Goal: find the thickness of a film with (11-20) faces at which the mean nearest-neighbour distance of AlCo (R-3m) reaches 2.4196 Å, within 0.0010 Å. Calculations with MACE-MPA-0 in MACE are used to answer this. Of all possible settings, only 5.4, 6.7, 8 and 9.4 Å can be used in a run.

First run at 6.7 Å: 2.4127 Å. Below target so far. To find out which way to go, the next run is at 9.4 Å and gives 2.4250 Å. Between 6.7 Å and 9.4 Å the value must cross the target. A run at 8 Å, in that interval, gives 2.4194 Å. That is within tolerance, so the search stops here.